I looked for one of 13 crystals of space group R3m that contain selenium with an effective hole mass of 0.427 mₑ within 0.030 mₑ, calculating the candidates one by one with r2SCAN+D3(BJ) in VASP.

From earlier calculations, the minimum direct gap of each candidate is as follows:

```
candidate,minimum direct gap (eV)
HgSnSe2,0.548
MoTeSe,1.381
GaBiTeSe2,1.029
ScSbSe3,1.116
InSbTe2Se,0.446
InSe,0.822
BiAsTe2Se,0.426
BiSbTe2Se,0.347
Bi2Sb2Te5Se,0.471
BiSbSe3,0.380
ScAsTeSe2,0.484
W4Se7S,1.586
BiAsTeSe2,0.671
```

Among crystals of space group R3m that contain selenium, a larger minimum direct gap usually goes with a larger effective hole mass, at least in earlier results. That steered which candidates I picked.

1. For W4Se7S, the first candidate, the effective hole mass came out as 0.800 mₑ.
2. Being above the target, this pointed towards a smaller minimum direct gap, so I took ScSbSe3 next, with a minimum direct gap of 1.116 eV, and got 0.695 mₑ.
3. That is too high, so the next candidate had a smaller minimum direct gap: BiAsTeSe2, at 0.671 eV. It gave 0.279 mₑ.
4. A straight line through the last two results puts the target at a minimum direct gap of about 0.829 eV. Of those left, InSe comes nearest with 0.822 eV, and it gave 0.221 mₑ.
5. So InSe broke the rule of thumb by moving away from the target, and the minimum direct gap isn't all that matters. The search carries on from here. With the result too low, I turned to GaBiTeSe2, which has a larger minimum direct gap (1.029 eV), and obtained 0.424 mₑ.

So this is the crystal in question, and the search ended after five runs.